# Looking through crystals of four elements for the required Young's modulus

Among 10 crystals of four elements, I am looking for one with a Young's modulus of 52.5 GPa, within 10.0 GPa. I calculate the Young's modulus one candidate at a time with PET-MAD-S 1.6 in UPET 0.3.1.

For each candidate, the mean nearest-neighbour distance from earlier calculations is listed below.

```
candidate   structure  mean nearest-neighbour distance (Å)
Hg4PTe2Br        Pmm2                                 2.62
HfGe2SnO8         I-4                                 1.83
AlGaInN3         Pmm2                                 1.95
K2Ge2SbP         P3m1                                 2.84
Zr2TaC2N       I4/mmm                                 2.24
Y2ScZn8In        Pmm2                                 2.68
ZrHf2NbN4       P-6m2                                 2.24
TaNb2V3N6        P31m                                 1.92
BeAg2SnSe4      I-42m                                 2.40
HfTi2WSi4          Pm                                 2.48
```

Earlier results for crystals of four elements indicate that the Young's modulus tends to be lower when the mean nearest-neighbour distance is larger, so I chose candidates with this in mind. First I calculated HfTi2WSi4, and the Young's modulus is 240.3 GPa. Since the result is too high, I moved to K2Ge2SbP, whose mean nearest-neighbour distance is larger at 2.84 Å. The result is 47.1 GPa. With this result, I have found the crystal I was looking for, after two runs.